The question here is which pressure gives BaPbNCl (Pmm2) a lattice parameter a of 3.723 Å, within 0.008 Å. We calculate the lattice parameter a with r2SCAN, using the unnamed code. Only the settings 0, 1.5, 3, 4.5 and 6 GPa are open to us for calculations.

We start at 0 GPa and obtain 3.801 Å. So far the result is too high. We know that pressure usually shortens the lattice parameters. This points to 1.5 GPa, which yields 3.750 Å.

We are moving the right way but have not yet reached the target, so we continue to 4.5 GPa and obtain 3.673 Å. The last two runs suggest, by a straight line, that the target lies at about 2.6 GPa. We therefore run at 3 GPa, the closest available choice, and get 3.708 Å. Settings 1.5 GPa and 3 GPa sit next to each other, and their results enclose 3.723 Å. Neither one is close enough, so the search ends without a match. The nearest result comes from 3 GPa (3.708 Å). Interpolating linearly between them gives about 2.5 GPa.